The aim was to find the biaxial strain in the plane normal to [001] at which Cu (fcc) attained a pressure of 4.6 GPa within 0.3 GPa. Calculations were performed with LDA in the unnamed plane-wave code. Only the settings -3, -2.5, -2, -1.5, -1, -0.5, +0.5, +1, +1.5, +2, +2.5 and +3 % were available for the calculations.

The starting point was −1 %, with a result of 1.2 GPa.

The value obtained so far was too low. Since stretching a crystal lowers the pressure in it, the search moved to −3 %, which gave 4.4 GPa.

The result was accordingly accepted as matching the target of 4.6 GPa, and the search was stopped.